Here the target is an electron affinity of 4.369 eV, within 0.050 eV. There are 11 films that contain arsenic to choose from. We work through them one at a time with PBE in CP2K 2026.2. Before these calculations, each crystal structure had been relaxed with PBEsol. The table shows the band gap for every candidate, taken from earlier calculations.

```
candidate           crystal structure                    film  band gap (eV)
AlGa4As5(100)                     I-4                   9.0 Å           0.82
Al3Ga2As3P2(11-20)                R3m                   5.9 Å           0.32
Al2AsP(11-20)                    P3m1                   9.8 Å           1.69
LiAsSe2(110)                     C2/m                  16.2 Å           0.27
AlGa2In2As5(100)                 Imm2                   4.1 Å           1.35
Al2InAsP2(11-20)                 P3m1                   4.0 Å           2.08
AlIn2SbAs2(11-20)                P3m1                   8.6 Å           1.01
Ga5As3P2(11-20)                   R3m                   3.9 Å           1.68
GaIn3As2P2(010)                    Cm                   4.2 Å           1.69
SrCd2As2(10-11)                 P-3m1                   6.8 Å           0.74
In5As3P2(110)                       –  11 Å, P at the surface           0.68
```

We use a rule from earlier results for films that contain arsenic. A larger band gap usually comes with a smaller electron affinity. This guides the choice.

Start with Al2InAsP2(11-20). The calculated electron affinity is 3.816 eV.

Too low. The next candidate should have a smaller band gap. We take AlGa2In2As5(100) (1.35 eV), which gives 3.612 eV.

So AlGa2In2As5(100) moved us away from the target. The rule of thumb fails here, and the band gap is not the whole story. The search goes on. A smaller band gap should bring the value up. So we try In5As3P2(110), at 0.68 eV. The result is 4.335 eV.

That matches 4.369 eV. The search ends after three runs.